The aim was a mean nearest-neighbour distance of 2.689 Å for HfNiSi (half-Heusler), to within 0.009 Å, by adjusting the share of Si replaced by Pb. The calculations used SevenNet-0 in SevenNet. The available settings are limited to 0, 25, 50, 75 and 100 %, so the answer has to be taken from among these.

At 0 %, the calculation gives 2.514 Å. An extreme setting was used first, and the value it produced is too low. The remaining options are all on one side, so the next run is at 25 %, with the result 2.521 Å. Still short of the target, though moving the right way. A run further along, at 75 %, gave 2.584 Å. The last step went the right way but not far enough, so the next run was at 100 %, further on. It gave 2.685 Å. With the result inside the tolerance, the search stops at this point.